To see where the volume per atom of GaInS2 (R3m) comes to 25.2 Å³ within 0.1 Å³, I varied the biaxial strain in the (0001) plane and calculated each case with MACE-MPA-0+D3(BJ) in MACE. Runs are possible only at -2, -1, 0, +1 and +2 %.

I started at 0 % and got 24.3 Å³. The value so far was too low. Since stretching a crystal usually gives it more volume, I knew which side to go to, and the next run at +2 % gave 25.1 Å³. That falls within the tolerance, so I did not need further runs. It took two runs in all.